A hunt through crystals of space group Cmmm for a target maximum atomic spin moment

Out of 15 crystals of space group Cmmm, which one comes to a maximum atomic spin moment of 3.66 μB, within 0.10 μB? We check the candidates one after another with PBE+U in VASP 6.6.1. The volume per atom of every candidate is known from previous calculations. Here they are:

```
candidate    volume per atom (Å³)
Ba2LaMn4O8                  15.64
LiLa4VO8                    13.56
Co5AgF12                    12.53
Sr4TaCrO8                   14.36
Gd5Ga11Ni6                  17.43
NaFe2F7                     12.72
NiAuF4                      13.82
Ni5AgF12                    12.06
Sr2Y2Ni4O11                 11.67
Ba5Ti4VO15                  12.95
Sr2LaFe4O8                  14.38
TlNi5F12                    12.65
Na4MgCo3F12                 12.98
Ba5V4MoO15                  13.14
Sr4CrRuO8                   13.90
```

Earlier results for crystals of space group Cmmm offer a useful guide: those with a larger volume per atom mostly have a larger maximum atomic spin moment as well.

The first candidate is Ba2LaMn4O8, with a maximum atomic spin moment of 4.42 μB.

The value lies above the target. A crystal with a smaller volume per atom should help, so Sr2LaFe4O8 (14.38 Å³) is next, giving 4.06 μB.

The last two results, joined by a straight line, reach the target at a volume per atom of about 12.98 Å³. Among the remaining crystals, Na4MgCo3F12 is nearest with 12.98 Å³, giving 2.80 μB.

On a straight line through the last two results, the target falls at a volume per atom of about 13.94 Å³. So we try Sr4CrRuO8, the closest one left at 13.90 Å³, and get 2.80 μB.

Since the value falls short, we look for a larger volume per atom and choose Sr4TaCrO8, with 14.36 Å³. Its result is 2.87 μB.

After five runs, the search comes up empty. Going by the results so far and the rule that guided the search, the crystal we want should have a volume per atom between 14.36 Å³ and 14.38 Å³, yet none of the remaining candidates falls in that window. The closest result was that of Sr2LaFe4O8, at 4.06 μB.